Which of the crystals of space group P4/nmm has the wanted heat capacity at 300 K

The search covers 15 crystals of space group P4/nmm, looking for a heat capacity at 300 K of 19.90 J/(K·mol of atoms) give or take 0.20 J/(K·mol of atoms). Each candidate is calculated in turn, with PET-OMAD-S in UPET. The volume per atom of every candidate is already known from earlier calculations. The values are these.

| candidate | volume per atom (Å³) |
|---|---|
| TaMo | 16.400 |
| HfAg | 18.829 |
| RuWN | 11.385 |
| NaZnAs | 19.992 |
| WMo | 15.521 |
| TaSiAs | 15.841 |
| TaWN | 12.270 |
| TiAu | 16.394 |
| TiCu | 13.817 |
| KLiTe | 29.021 |
| KLiS | 20.977 |
| BaAgSF | 20.267 |
| LaAgPb2 | 26.716 |
| NaZnP | 18.360 |
| KLiSe | 23.770 |

Among crystals of space group P4/nmm, a larger volume per atom has mostly gone with a higher heat capacity at 300 K in earlier results. The search uses this as a guide, within crystals of space group P4/nmm. The first candidate is KLiSe, with a heat capacity at 300 K of 24.01 J/(K·mol of atoms). Above the target, so the search moves to a smaller volume per atom. RuWN, with 11.385 Å³, gives 19.98 J/(K·mol of atoms). This is the crystal that was looked for, so the search ends here.